**Searching single layers for a wanted ionisation energy**

The task: among 9 single layers, find one with an ionisation energy of 6.39 eV, within 0.06 eV. Each candidate takes an HSE06 calculation in Quantum ESPRESSO, run one after another. The crystal structures were relaxed beforehand with another method, PBEsol. Earlier calculations give the band gap of each candidate:

| candidate | band gap (eV) |
|---|---|
| AgI | 3.21 |
| NaAlI4 | 2.61 |
| NbRhS4 | 0.90 |
| AgCl | 3.27 |
| WMoS2O2 | 1.89 |
| AgBr | 2.95 |
| MgI2 | 4.88 |
| WMoO4 | 1.76 |
| LiBrO4 | 5.42 |

For single layers, earlier results suggest that the ionisation energy is mostly higher when the band gap is larger. We let this guide the search.

The calculation for WMoO4, the first candidate, gives 7.28 eV. Too high. We pick a crystal with a smaller band gap, NbRhS4 (0.90 eV), and get 6.36 eV. That matches 6.39 eV closely enough, and we have found our crystal.